Finding the share of Se replaced by S that gives Se (P3_121) a target mean nearest-neighbour distance

The goal is a mean nearest-neighbour distance of 2.410 Å, within 0.020 Å, for Se (P3_121), and the setting we vary is the share of Se replaced by S. All runs use PBE+D3(BJ) in VASP 6.6.1. The settings open to us are 0, 16.7, 50, 83.3 and 100 %, and no runs are possible in between.

A first run at 100 % comes out at 2.077 Å.

Since the extreme setting we began with gave a value that was too low, the search could only proceed in one direction. Running 83.3 % next gave 2.102 Å.

The value changed the right way but fell short, so we push on to 16.7 %, which yields 2.354 Å.

A straight line through the last two runs reaches the target at about 2 %. The nearest available setting is 0 %, and it gives 2.444 Å.

Between the neighbouring settings 0 % and 16.7 % the result passes the target of 2.410 Å, yet neither of them lands within the tolerance. The closest we can get is 0 %, which gives 2.444 Å. A linear estimate between the two places the target at about 6 %.